The question is which of 14 crystals that contain zinc has a formation energy of −0.7956 eV/atom, within 0.0900 eV/atom. The formation energy is calculated for one candidate at a time with SevenNet-0 in SevenNet. Values of mean atomic mass, already available for each candidate, are as follows.

```json
[
  {"candidate": "ZnF2", "structure": "rutile", "mean atomic mass (u)": 34},
  {"candidate": "SrZn2As2", "structure": "P-3m1", "mean atomic mass (u)": 74},
  {"candidate": "ScZn2Ge2", "structure": "I4/mmm", "mean atomic mass (u)": 64},
  {"candidate": "Sr2Mn2ZnAs3", "structure": "I4mm", "mean atomic mass (u)": 72},
  {"candidate": "Zn2TeS", "structure": "R3m", "mean atomic mass (u)": 73},
  {"candidate": "K2ZrZnSe4", "structure": "F-43m", "mean atomic mass (u)": 69},
  {"candidate": "MgZn5Cd2S8", "structure": "P3m1", "mean atomic mass (u)": 52},
  {"candidate": "Zn4Te2SeS", "structure": "C2/m", "mean atomic mass (u)": 78},
  {"candidate": "Li4MgZnSiGeO8", "structure": "Pm", "mean atomic mass (u)": 22},
  {"candidate": "SrZnO2", "structure": "Cmcm", "mean atomic mass (u)": 46},
  {"candidate": "Zr2ZnCu3", "structure": "P-3m1", "mean atomic mass (u)": 73},
  {"candidate": "MnZn3", "structure": "Cu3Au type", "mean atomic mass (u)": 63},
  {"candidate": "Zn3Cu2O5", "structure": "R3m", "mean atomic mass (u)": 40},
  {"candidate": "ZnCu", "structure": "Pmma", "mean atomic mass (u)": 64}
]
```

For crystals that contain zinc, the formation energy is mostly higher where the mean atomic mass is higher, according to earlier results. This relation informs the selection. The first candidate is Sr2Mn2ZnAs3, with a calculated formation energy of −0.4078 eV/atom. Since the value exceeds the target, the next candidate should have a lower mean atomic mass. The calculation for ScZn2Ge2, whose mean atomic mass is 64 u, gives −0.2651 eV/atom. Against the expected tendency, ScZn2Ge2 takes the result further from the target. The mean atomic mass evidently does not determine the outcome alone, and the search goes on. Because the result lies above the target, the choice falls on a crystal with a lower mean atomic mass, namely SrZnO2 (46 u). The calculated value is −2.1120 eV/atom. Joining the last two results by a straight line places the target near a mean atomic mass of 59 u. Among the candidates left, MnZn3 (63 u) is the closest, and its calculation yields −0.0010 eV/atom. A straight line through the last two results puts the target at a mean atomic mass of about 57 u. Of the remaining candidates, MgZn5Cd2S8 comes closest (52 u), and it gives −0.8206 eV/atom. This crystal is therefore the one sought, and the search ends here.